Which of the films with (11-20) faces comes closest to the wanted minimum direct gap

The goal is a minimum direct gap of 1.55 eV, within 0.10 eV, among 11 films with (11-20) faces. The candidates are calculated one by one with PBE in VASP.

For each candidate, the mean nearest-neighbour distance is known from earlier work, and the table below summarises it.

| candidate | crystal structure | film | mean nearest-neighbour distance (Å) |
|---|---|---|---|
| CsBiF6(11-20) | R-3 | 4.1 Å | 2.158 |
| Li2TaSbO6(11-20) | R-3 | 7.8 Å | 1.929 |
| LaLu2ScO6(11-20) | – | 8 Å, Sc at the surface | 2.094 |
| Hg2TeSe(11-20) | R3m | 4.6 Å | 2.679 |
| Ga2SbP(11-20) | P3m1 | 4.1 Å | 2.398 |
| KSbO3(11-20) | R-3 | 5.5 Å | 2.080 |
| Al4SbAs2P(11-20) | R3m | 10.2 Å | 2.452 |
| Li2TaNbO6(11-20) | R-3 | 5.2 Å | 1.883 |
| LaCuO2(11-20) | R-3m | 7.7 Å | 1.936 |
| KCaCO3F(11-20) | P-6m2 | 12.9 Å | 1.786 |
| SnPb2SeS2(11-20) | P3m1 | 4.3 Å | 2.713 |

The choice is guided by a pattern seen in earlier results for films with (11-20) faces: a larger mean nearest-neighbour distance mostly comes with a smaller minimum direct gap.

A first calculation for KCaCO3F(11-20) gives a minimum direct gap of 3.94 eV. The target lies below this value. The next crystal should have a larger mean nearest-neighbour distance, and Al4SbAs2P(11-20), at 2.452 Å, is chosen. Its result is 0.87 eV. A straight line through the last two results puts the target at a mean nearest-neighbour distance of about 2.304 Å. Of the remaining candidates, Ga2SbP(11-20) comes nearest with 2.398 Å, and it gives 1.59 eV. This crystal meets the tolerance, and the search closes after three runs.